Setting the strain normal to the plane of GeBi2Te4 (R3m) through the biaxial strain in the (0001) plane

Which biaxial strain in the (0001) plane brings the strain normal to the plane of GeBi2Te4 (R3m) to -3.49 %? We accept anything within 0.30 %. To find out, we run r2SCAN+rVV10 in the unnamed plane-wave code. There are runs at -3, -1.5, +1.5 and +3 %. Those are the only settings we can use.

We start at -1.5 %. The result is 1.73 %. Right now we are too high. From physics, a crystal that is stretched in a plane usually gets thinner across it. So the next run should use +1.5 %. That run gives -1.74 %. A linear estimate from the last two points puts the target near +3.0 %. We run at +3 %, the closest available setting. That gives -3.43 %. This meets the target -3.49 % within the tolerance. No more runs are needed.

Below is the full list of runs. Each row is one run, in the order it was made.

<table>
<tr><th>strain (%)</th><th>normal strain (%)</th></tr>
<tr><td>-1.5</td><td>1.73</td></tr>
<tr><td>1.5</td><td>-1.74</td></tr>
<tr><td>3</td><td>-3.43</td></tr>
</table>